Which of these 16 crystals that contain hafnium has a band gap of 1.431 eV, within 0.200 eV? To find out, I calculate the band gap for one candidate at a time with PBEsol in VASP. The relaxation of the structures was done separately, with PBE, before these calculations. Below, each candidate is listed with its mean atomic mass, which was known beforehand.

| candidate | structure | mean atomic mass (u) |
|---|---|---|
| Hf2TaNbV8 | R3m | 86.5 |
| Ba3ZrHfSnO9 | Amm2 | 63.0 |
| ZrHf2Ti2N5 | Imm2 | 61.4 |
| BaHfS3 | cubic perovskite | 82.4 |
| HfTiN2 | Pmmn | 63.6 |
| HfTi3O8 | C2/m | 37.5 |
| Hf2Pt3Ir3B2 | P4mm | 154.1 |
| HfSi3Ge2N8 | Cm | 37.1 |
| Ba3ZrHf2O9 | P-3m1 | 66.9 |
| HfO2 | P4_2/nmc | 70.2 |
| ZrHfSe4 | Pmmn | 97.6 |
| BaSrHf6O12 | R3m | 74.4 |
| MgHf2ZnO6 | R3 | 54.3 |
| ZrHfC2 | R-3m | 73.4 |
| ZrHfGeO6 | P3m1 | 48.7 |
| Hf3Ge2 | P4/mbm | 136.1 |

For crystals that contain hafnium, earlier results suggest that the mean atomic mass and the band gap mostly move in opposite directions: a higher mean atomic mass tends to mean a smaller band gap. I chose the candidates with this in mind. The first calculation, for HfTiN2, gave 0.000 eV. The value is too low, so the next choice was HfSi3Ge2N8, whose mean atomic mass is lower at 37.1 u. It came out at 1.395 eV. Since that is close enough to 1.431 eV, this crystal is the one the search was meant to find, and the search ends after two runs.